### Si7Ge5 (P3m1): setting the volume per atom by biaxial strain in the (10-10) plane

We look for the biaxial strain in the (10-10) plane that gives Si7Ge5 (P3m1) a volume per atom of 21.53 Å³, to within 0.03 Å³. Each run is a PBE calculation in the unnamed code. Only a limited set of settings is available. It consists of -1.5, -1, -0.5 and 0 %.

At 0 %, the first run gives 21.71 Å³. Here the result is too high. It is known that stretching a crystal usually gives it more volume. Following this, we try -1 %. It yields 21.37 Å³. Draw a straight line through the last two results. It hits the target at about -0.53 %. We run the nearest setting, -0.5 %, and get 21.54 Å³. Close enough. The target of 21.53 Å³ is reached, and the search ends after three runs.